Calculations with r2SCAN in VASP 6.6.1 are used to identify, among 12 crystals that contain magnesium, a crystal with a formation energy of −0.4493 eV/atom, within 0.0900 eV/atom. Candidates are taken one at a time.

Earlier calculations give the following values of mean nearest-neighbour distance for the candidates.

```
candidate,structure,mean nearest-neighbour distance (Å)
MgZnSiO4,Cm,1.73
Mg5Au,R32,3.01
Li2MgGa,P6_3/mmc,2.69
Mg5Cd2Se7,Immm,2.75
MgAuSn,half-Heusler,2.79
MgCu2GeSe4,I-4,2.43
Mg5HgO6,P-6m2,2.06
MgO,wurtzite,1.97
MgAs3P,Pc,2.40
MgHgS2,R-3m,2.39
Mg4IBr7,Cm,2.66
Mg2Zn2Te3Se,Fmm2,2.58
```

Among crystals that contain magnesium, earlier calculations indicate that those with a larger mean nearest-neighbour distance generally also have a higher formation energy, and the selection was made on this basis. Starting with Mg5Au, the calculated value is −0.2056 eV/atom. This result is too high, so a crystal with a smaller mean nearest-neighbour distance is taken next: MgAuSn, with 2.79 Å. It gives −0.4807 eV/atom. Its value lies within the tolerance, and it is thus the crystal sought.